For ScAlCl6 (R-3), the share of Cl replaced by Br is varied until the lattice parameter c comes to 17.264 Å within 0.070 Å. Runs use UPET with PET-OMat-S. Runs are possible only at 0, 33.3, 66.7, 83.3 and 100 %.

Run 1 at 66.7 %: 17.407 Å.

To find the direction from a result that is too high, a second run is made at 100 %, giving 17.746 Å.

The direction was wrong. A run at 0 %, on the other side, gives 16.647 Å.

The target is bracketed by 0 % and 66.7 %. A run at 33.3 %, in between, gives 17.046 Å.

Between 33.3 % and 66.7 %, two neighbouring settings, the result passes 17.264 Å without either run falling within the tolerance. The best available setting is 66.7 %, with 17.407 Å, and a linear estimate puts the target at about 53 %.

The following table gives every run in order of execution.

```
share replaced (%)   c (Å)
66.7                17.407
100                 17.746
0                   16.647
33.3                17.046
```